## Target volume per atom of MgNi3C (Pm-3m): determination of the biaxial strain in the (001) plane

At which biaxial strain in the (001) plane does the volume per atom of MgNi3C (Pm-3m) reach 10.69 Å³, within 0.02 Å³? Calculations with PET-MAD-S 1.6 in UPET 0.3.1 answer this. The accessible settings are limited to -1, 0, +1 and +2 %.

First run: 0 %, with 10.84 Å³. So far the value is too high, and stretching a crystal usually gives it more volume. This points to −1 %, which gives 10.69 Å³. This meets the target within the tolerance, and no further runs are needed.